The task is to find the biaxial strain in the (0001) plane at which W2Mo2Se5S3 (P3m1) has a density of 7.65 g/cm³, within 0.02 g/cm³. The calculations are carried out with PBE+D3(BJ) in GPAW 26.7.0. Calculations can only be run at the following settings: -1.5, -0.75, 0, +0.75 and +1.5 %.

A first run at 0 % yields 7.74 g/cm³.

The current value is too high, and stretching a crystal usually lowers its density. This points towards +1.5 %, where the result is 7.55 g/cm³.

From a straight line through the two most recent points, the target lies near +0.71 %. At +0.75 %, the nearest available setting, the result is 7.65 g/cm³.

That is within the tolerance, so the search finishes after three runs.